# Searching crystals of space group I-4 for a chosen band gap

The task is to find which of 10 crystals of space group I-4 has a band gap of 2.89 eV, within 0.10 eV. We shall calculate the band gap with rSCAN in GPAW 26.7.0, taking one candidate after another. The crystal structures used here had already been relaxed with PBEsol, which is a different method.

The table below lists the mean atomic mass of each candidate, which is already known.

| candidate | mean atomic mass (u) |
|---|---|
| BaSrHfTiO6 | 54.7 |
| WMoPb2O8 | 68.5 |
| CaAl2Se4 | 58.6 |
| ZnAl2Se4 | 62.2 |
| In2HgTe4 | 134.4 |
| LaScAlInO6 | 42.2 |
| LaYScAlO6 | 39.6 |
| AlGaCu2Se4 | 67.5 |
| LiIn2CuTe4 | 101.3 |
| GaInCu2Te4 | 102.8 |

A helpful pattern from earlier results on crystals of space group I-4 is that a higher mean atomic mass usually comes with a smaller band gap. We follow it when choosing. The search starts with CaAl2Se4, for which we obtain 3.54 eV. The result is above the target, so the next candidate should have a higher mean atomic mass. We choose WMoPb2O8, with 68.5 u, and get 2.90 eV. This is close enough, so this crystal is our answer after two runs.